Adjusting biaxial strain in the (100) plane to set the mean nearest-neighbour distance of Si5GeN8 (Pm)

Objective: find the biaxial strain in the (100) plane at which the mean nearest-neighbour distance of Si5GeN8 (Pm) reaches 1.7374 Å within 0.0008 Å. Each run is a MACE-MPA-0 calculation in MACE. Runs are available only at the following settings: -2.25, -1.5, -0.75 and 0 %.

Starting at 0 %, the result is 1.7473 Å. Because stretching a crystal usually moves its atoms apart, and the value obtained so far is too high, the search moves to -1.5 %. This run gives 1.7371 Å. This meets the target within the tolerance, which concludes the search.